The task is to find the share of La replaced by Bi at which LaInO3 (Pnma) has a lattice parameter c of 5.656 Å, to within 0.006 Å. Calculations with r2SCAN, run in VASP, are used for this. Only the settings 0, 25, 50, 75 and 100 % can be computed.

At 75 %, the starting point, the result is 5.634 Å. This is too low. One run does not show which direction to take, so a second run is made at 100 %, giving 5.610 Å. From a linear estimate based on the last two runs, the target should be reached at roughly 52 %. The nearest available setting is 50 %, so the next run is made there. It gives 5.655 Å. This meets the target of 5.656 Å within the tolerance. The search is complete.